### Determination of the share of I replaced by Cl at which Bi2I5Br (single layer) attains a specified mean nearest-neighbour distance

For Bi2I5Br (single layer), the share of I replaced by Cl is to be found at which the mean nearest-neighbour distance equals 3.01 Å within 0.01 Å. Runs are made with PET-MAD-S 1.6+D3(BJ) in UPET. No settings other than 0, 40, 60, 80 and 100 % are available for runs.

A first calculation is made at 80 %, with the result 2.78 Å. This is too low. Since one run does not show which direction to take, a second run is made at 60 %, giving 2.83 Å. The result moved toward the target without reaching it. Continuing to 0 % gives 3.01 Å. The tolerance is met, and no further runs are needed. In all, three runs were made.